This section looks for the share of Ag replaced by K at which the mean nearest-neighbour distance of AgCl (rock salt) comes to 2.810 Å (to within 0.020 Å). The calculations use PBEsol in VASP. Calculations can be run only at the following settings: 0, 25, 50, 75 and 100 %.

Starting at 75 %, we obtain 3.011 Å.

That is too high, and one run does not show which way to go, so a second run is made at 50 %. It gives 2.892 Å.

Drawing a straight line through the last two results, we expect the target at about 33 %. The nearest setting we can use is 25 %. It gives 2.807 Å.

The result falls within the tolerance, so no further runs are needed. In all, three runs were made.